Target: a density of 5.332 g/cm³ (within 0.005 g/cm³) for GaSb (zinc blende). The strain along [110] under uniaxial stress is varied and each setting is calculated with PBE in VASP. The answer is limited to the computed settings, which are -1.5, -0.75, 0, +0.75 and +1.5 %.

The first run, at 0 %, gives 5.298 g/cm³. The value so far is too low. Since stretching a crystal usually lowers its density, the next run uses -1.5 %, which gives 5.341 g/cm³. With the target between the values at -1.5 % and 0 %, -0.75 % is tried next and gives 5.318 g/cm³. No available setting meets the target. The neighbouring settings -1.5 % and -0.75 % bracket 5.332 g/cm³, yet both results fall outside the tolerance. Setting -1.5 % comes closest with 5.341 g/cm³, and linear interpolation places the target near -1.21 %.